The strain along [100] under uniaxial stress at which the density of Si2SnO6 (C2) comes to 3.408 g/cm³, within 0.006 g/cm³, is sought. Calculations were performed with rigid-ion Morse in LAMMPS. No settings other than -3, -1.5, 0, +1.5 and +3 % were considered in the calculations.

First, a run at 0 % is performed, giving 3.371 g/cm³.

The next run used -1.5 %, which gave 3.404 g/cm³. This setting was chosen on the side indicated by physics, since stretching a crystal usually lowers its density and the preceding value was too low.

The target 3.408 g/cm³ is thereby reached within the tolerance, and no further runs were made.